**Finding a crystal with a set formation energy among crystals that contain indium**

Among 10 crystals that contain indium, the aim was a formation energy of -0.82 eV/atom to within 0.08 eV/atom. Each candidate was calculated in turn with PBE in ABINIT 10.8.3.

Below is the mean atomic mass of each candidate, which was known before the search.

```
candidate         mean atomic mass (u)
YIn3N4 (Cmmm)                    61.17
InN (WC type)                    64.41
YAl2InN4 (Pmm2)                  39.21
GaIn3As2P2 (R3m)                 78.25
InB2N3 (Cm)                      29.74
AlGaIn2O6 (R3)                   42.23
In5As2N3 (I-4m2)                 76.60
MgAlInO4 (R3m)                   32.87
Y3AlGa3InN8 (Pm)                 45.61
AlInP2 (P3m1)                    50.94
```

For crystals that contain indium, a higher mean atomic mass had mostly come with a higher formation energy in earlier results, so the search followed that trend. For the first candidate, InN, the formation energy came out as 0.68 eV/atom. Since the result was too high, we chose MgAlInO4, with a lower mean atomic mass of 32.87 u. It gave -2.36 eV/atom. The linear estimate pointed to a mean atomic mass of about 48.85 u. Among the remaining candidates, AlInP2 was nearest with 50.94 u, and it gave -0.40 eV/atom. A straight line through the last two results put the target at a mean atomic mass of about 47.07 u. Of those left, Y3AlGa3InN8 came nearest, at 45.61 u, and gave -0.78 eV/atom. With this result the crystal was identified, and the search was complete.